**Finding the share of Ge replaced by Si that gives TiCoGe (P-62m) a chosen lattice parameter a**

The task was to set the share of Ge replaced by Si so that TiCoGe (P-62m) had a lattice parameter a of 6.178 Å, within 0.008 Å. Calculations with PBE in Quantum ESPRESSO answered it. We could run the calculations at 0, 33.3, 66.7 and 100 % and at no other settings.

The first run was at 100 %. It gave 6.024 Å. The first run sat at the edge of the available settings, and its value came out too low. That left one side to search. 66.7 % came next and gave 6.094 Å. From the last two runs, a straight line gave about 27 %. We took 33.3 %, the closest available. It gave 6.111 Å. We had moved the right way, though not enough. A run at 0 % gave 6.182 Å. That met the tolerance. The search was over after four runs. Interpolating between the runs, exactly 6.178 Å would have been reached at about 1.9 %.